Using GPAW with MS2, we looked for the strain along [001] under uniaxial stress at which GaAlN2 (P4/mmm) attains a band gap of 1.281 eV, accepting results within 0.006 eV. The crystal structures had been relaxed with PBE before these calculations. Runs are available at -3, -2, -1 and 0 % and at no other settings.

At 0 %, the starting point, the result is 1.205 eV.

Because the first run was already at a limit of the range and came out too low, the remaining choices all fall on one side. -1 % was next in line and produced 1.239 eV.

From a straight line through the last pair of results, the target should be reached near -2.2 %. The nearest setting available to us is -2 %, and it yields 1.280 eV.

This is within the tolerance of the target value, so the search ends here after three runs.

The runs are gathered below, in the same order in which they were performed.

| strain (%) | band gap (eV) |
|---|---|
| 0 | 1.205 |
| -1 | 1.239 |
| -2 | 1.280 |